# Tuning the minimum direct gap of C (diamond) by varying the thickness of a hydrogen-capped film with (111) faces

The question is at which thickness of a hydrogen-capped film with (111) faces the minimum direct gap of C (diamond) reaches 8.6 eV, within 0.1 eV. I answered it with non-SCC DFTB+LJ calculations in DFTB+. Runs are restricted to the following settings: 4.1, 6.2, 8.2 and 10.3 Å.

Starting at 4.1 Å, the result is 9.1 eV. The first result, taken at the outermost setting, exceeded the target. The search can only move one way from there, so 6.2 Å followed, giving 8.6 eV. That result is within the tolerance of the target, which ends the search.